The task is to find the biaxial strain in the (110) plane giving HfN (rock salt) a Fermi velocity of 11.023 ×10⁵ m/s, to within 0.004 ×10⁵ m/s. Runs are done with PBEsol in the unnamed code. Only the settings -3.6, -2.4, -1.2 and 0 % are available for runs.

We start at −3.6 % and obtain 11.275 ×10⁵ m/s. Result of the first run: too high, at the end of the range of settings. The search therefore continues on the one remaining side, with −2.4 %, which gives 11.091 ×10⁵ m/s. The step helped but fell short, so we go further, to 0 %, which gives 11.016 ×10⁵ m/s. With the target between −2.4 % and 0 %, the next run is at −1.2 %, which gives 11.025 ×10⁵ m/s. That lies within tolerance of the target of 11.023 ×10⁵ m/s. The search ends after four runs. Exactly 11.023 ×10⁵ m/s would follow at about −0.93 %, interpolating between the runs.